Calculations with r2SCAN in VASP 6.6.1 were used to establish at which biaxial strain in the (001) plane the in-plane stress of SrTe (rock salt) comes to -0.784 GPa, with a tolerance of 0.100 GPa. Only the settings -1.6, -0.8, +0.8 and +1.6 % can be used for the runs.

The search was started at +0.8 %, where a value of 0.688 GPa was obtained. Because more stretching needs more tensile stress, a result that is too high indicates on which side the next setting lies. -0.8 % was therefore run, giving -0.764 GPa. This lies within the tolerance, and the search was completed.